**Search for a specified electron affinity in films with (11-20) faces**

Using r2SCAN+rVV10 in VASP 6.6.1, we calculate the electron affinity of 13 films with (11-20) faces one by one until a value of 3.97 eV, within 0.06 eV, is found. All structures used here were relaxed beforehand with PBEsol.

Earlier calculations provide the band gap of each candidate, listed as follows.

| candidate | crystal structure | film | band gap (eV) |
|---|---|---|---|
| KBiS2(11-20) | R-3m | 12.3 Å | 2.12 |
| Ge2SnSe2S(11-20) | P3m1 | 7.9 Å | 0.96 |
| AlBN2(11-20) | P3m1 | 5.7 Å | 2.75 |
| MgZnSe2(11-20) | P3m1 | 8.2 Å | 2.96 |
| Ga4AsPN2(11-20) | – | 7 Å, P at the surface | 0.86 |
| GaInSbP(11-20) | P3m1 | 8.4 Å | 1.14 |
| Mg2PCl(11-20) | P-6m2 | 11.2 Å | 1.99 |
| AgBiS2(11-20) | R-3m | 8.0 Å | 1.01 |
| KCaCO3F(11-20) | – | 8 Å, O at the surface | 4.56 |
| Mg3Zn5Sn2O10(11-20) | – | 8 Å, Sn at the surface | 2.16 |
| Ga2In2SbAsP2(11-20) | – | 8 Å, Sb at the surface | 1.51 |
| SnPbTeS(11-20) | R3m | 6.5 Å | 0.44 |
| GaAlN2(11-20) | R3m | 9.4 Å | 2.45 |

Earlier results for films with (11-20) faces show that those with a larger band gap mostly have a smaller electron affinity. This guides the choice of candidates.

MgZnSe2(11-20) is calculated first and gives an electron affinity of 3.39 eV.

The value is too low. We therefore turn to Mg3Zn5Sn2O10(11-20), whose band gap is smaller at 2.16 eV, and obtain 3.43 eV.

Since the result falls short of the target, the next candidate has a smaller band gap. This is Ga2In2SbAsP2(11-20) (1.51 eV), which gives 3.74 eV.

Drawing a straight line through the last two points gives a band gap of about 1.03 eV for the target. AgBiS2(11-20), with 1.01 eV, is the nearest of those left and gives 3.82 eV.

To raise the result, we select Ga4AsPN2(11-20), with a smaller band gap of 0.86 eV. Its value is 4.43 eV.

To lower the result, we select Ge2SnSe2S(11-20), with a larger band gap of 0.96 eV. Its value is 3.99 eV.

With a result matching 3.97 eV, this crystal is the one sought, identified after six runs.